### Which biaxial strain in the (110) plane gives Be2C (antifluorite) the desired minimum direct gap

For Be2C (antifluorite), we search for the biaxial strain in the (110) plane that gives a minimum direct gap of 5.14 eV within 0.04 eV. The runs use G0W0@LDA in ABINIT. All geometries had been optimized with PBEsol before this work. Calculations are available only at 0, +0.8, +1.6 and +2.4 %.

We start at 0 %. This gives 5.42 eV. The search began at an end of the available settings. That result exceeds the target. The next candidate is +1.6 %, on the only side left. It yields 5.06 eV. Since the target lies between the runs at 0 % and +1.6 %, we choose +0.8 %. It gives 5.25 eV. Results for +0.8 % and +1.6 % enclose the target of 5.14 eV. These settings are neighbours, and both miss the tolerance. The best result is 5.06 eV, for +1.6 %. Interpolating linearly gives an estimate of about +1.26 %.